# The biaxial strain in the (11-20) plane at which La5YO9 (P3m1) reaches a given density

This part of the data set asks at which biaxial strain in the (11-20) plane the density of La5YO9 (P3m1) reaches 6.332 g/cm³, within 0.009 g/cm³. The answer comes from calculations with MACE-MPA-0 in MACE 0.3.16. The data set contains runs for -1.5, -0.75, 0, +0.75 and +1.5 %, and for no other settings.

The first setting tried is 0 %, and the result is 6.382 g/cm³. So far the value is too high. It is known that stretching a crystal usually lowers its density. This points to +1.5 % as the next setting, and the run there gives 6.293 g/cm³.

The last two runs define a straight line that meets the target at about +0.84 %. The nearest setting available is +0.75 %, where the calculation gives 6.338 g/cm³. Since this falls within the tolerance, the search is complete.

The following table gives each of these runs in turn, in the same order as they were carried out.

```
strain (%)  density (g/cm³)
0                     6.382
1.5                   6.293
0.75                  6.338
```